PBE calculations with the unnamed code locate the isotropic strain giving Ce (fcc) a volume per atom of 26.26 Å³ (tolerance 0.20 Å³). The accessible settings are restricted to -4.66, -1.95, -0.61, 0 and +0.86 %.

The run at +0.86 % returns 27.50 Å³. The result so far is too high. Given that a stretched lattice has more volume per atom, −0.61 % is run next and yields 26.32 Å³. This meets the target of 26.26 Å³ within tolerance, ending the search after two runs.